## Selecting from crystals that contain mercury by effective electron mass

Which of 11 crystals that contain mercury reaches an effective electron mass of 0.043 mₑ, within 0.005 mₑ? We answer this with PBEsol in GPAW, calculating one candidate at a time.

Earlier calculations supply these values of the minimum direct gap for the candidates:

```
candidate,minimum direct gap (eV)
Ga2HgTe4 (I-4),0.77
ZnHgS2 (R3m),0.39
Cd4HgS5 (P6_3mc),0.59
Mg3HgSeS3 (P3m1),1.27
Zn3HgS4 (Cm),1.16
Mg2Hg2OF6 (Pmmn),2.00
Mg5HgTe2Se3S (Cm),1.37
ZnHgPI (Pmm2),1.17
MgZn4Hg3S8 (Pm),0.72
MgCdHgTe3 (P3m1),0.37
Mg2ZnHgTe4 (Cm),0.94
```

For crystals that contain mercury, earlier results link a larger minimum direct gap to a larger effective electron mass in most cases, and the choice of the next candidate follows this trend. For Ga2HgTe4, the first candidate, the calculation yields 0.083 mₑ. That is too high, so the next candidate has a smaller minimum direct gap: Cd4HgS5, at 0.59 eV. It gives 0.083 mₑ. Too high, so we choose ZnHgS2, whose minimum direct gap is smaller at 0.39 eV. Its result is 0.063 mₑ. The result exceeds the target. We pick MgCdHgTe3, with a smaller minimum direct gap of 0.37 eV, and obtain 0.041 mₑ. The result falls within the tolerance of the target, so this crystal is the one sought, found after four runs.